Aim: to find the pressure at which the density of FeNi (P4/mmm) reaches 9.58 g/cm³, within 0.02 g/cm³. Method: EAM calculations in LAMMPS. The protocol allows calculations at 0, 5, 10 and 15 GPa and at no intermediate or further settings.

Starting at 10 GPa, the calculation yields 9.47 g/cm³.

The current result is too low. It is known that pressure raises the density, so the search moves to 15 GPa, where the value is 9.58 g/cm³.

The value is within the tolerance, which ends the search after two runs.